### Screening of crystals of space group Pm that contain nitrogen by band gap

A search was made among 10 crystals of space group Pm that contain nitrogen for a band gap of 2.048 eV, within 0.100 eV, with each candidate calculated in turn using MS2 in VASP 6.6.1. The calculations used structures that had previously been relaxed with PBE.

For all candidates, the mean atomic mass was available beforehand. The values are listed below.

```
candidate     mean atomic mass (u)
Si3Pb3N8                     58.42
Ti2Ta2CN                     80.61
Hf3Si3N8                     52.27
Si5GeN8                      23.22
Si3Ge3N8                     29.59
Zr3Si2GeN8                   36.75
Ti2Nb2CN                     51.26
Ga3InN4                      47.50
Ti2V2CN                      37.27
Zr2Si2GeSnN8                 38.72
```

In earlier results for crystals of space group Pm that contain nitrogen, crystals whose mean atomic mass was higher mostly had a smaller band gap. Candidates were chosen with this in mind.

1. The first candidate was Zr3Si2GeN8, whose band gap came out as 2.253 eV.
2. The value lay above the target, so the search moved to a higher mean atomic mass. For Zr2Si2GeSnN8, with 38.72 u, the calculation gave 2.064 eV.

This result identified the crystal that had been sought, after two runs.